The pressure is varied until the density of ZnSe (wurtzite) comes to 5.253 g/cm³, within 0.008 g/cm³. The runs use PBE in GPAW. Runs can only be done at 0, 0.5, 1 and 2 GPa.

At 1 GPa, the first value is 5.173 g/cm³. So far the result is too low. It is known that pressure raises the density. This points to 2 GPa as the next setting, which gives 5.255 g/cm³. This is within the tolerance, and the search ends after two runs. Interpolated between the runs, 5.253 g/cm³ itself lies at about 1.976 GPa.